Question: which biaxial strain in the (0001) plane brings the mean nearest-neighbour distance of Ge3C (P3m1) to 2.1510 Å, within 0.0010 Å? Method: PBE in GPAW 26.7.0. Only -1.6, -0.8, 0, +0.8 and +1.6 % can be used as settings.

First run: 2.1395 Å at -1.6 %. The last result was too low. The choice of the next setting follows from the fact that stretching a crystal usually moves its atoms apart. That setting is 0 %. It yields 2.1508 Å. This lies close enough to the target of 2.1510 Å. The search stops after two runs.